Find, with r2SCAN in VASP, the biaxial strain in the (001) plane that gives Ga3Fe (P4_2/mnm) a mean nearest-neighbour distance of 2.3391 Å within 0.0020 Å. Runs are possible only at -1, 0, +1 and +2 %.

First, at 0 %, the result is 2.3524 Å.

So far the value is too high, and stretching a crystal usually moves its atoms apart. This points to −1 %, giving 2.3399 Å.

This lies within the tolerance. Done after two runs.